Searching crystals of two elements for a given effective hole mass

We're looking among 12 crystals of two elements for one with an effective hole mass of 0.501 mₑ, to within 0.090 mₑ. We work through them one by one, using r2SCAN+rVV10 in VASP 6.6.1. For the structures, we started from ones relaxed with HSE06+D3.

From earlier calculations we already know the band gap for every candidate. The table lists them.

```
candidate       band gap (eV)
H3C5 (P2_1/c)           2.697
SnS2 (P2_1/c)           2.373
Sb2S3 (Pnma)            1.471
CS2 (Pnma)              3.451
GaS (R-3m)              2.085
WS2 (P6_3/mmc)          1.214
SiS2 (P2_1/c)           3.582
Se2C (Pnma)             2.635
CO2 (Pnma)              7.172
MoS2 (R3m)              1.088
CS14 (R-3m)             2.766
Te2C (Pnma)             1.177
```

So to pick the next candidate, we lean on what earlier results show for crystals of two elements: those with a larger band gap mostly have a larger effective hole mass.

1. We start with SiS2, and its effective hole mass comes out at 1.643 mₑ.
2. Too high. Next is GaS, whose band gap is smaller at 2.085 eV, and it gives 0.512 mₑ.

So the search stops here: this crystal is the one, found after two runs.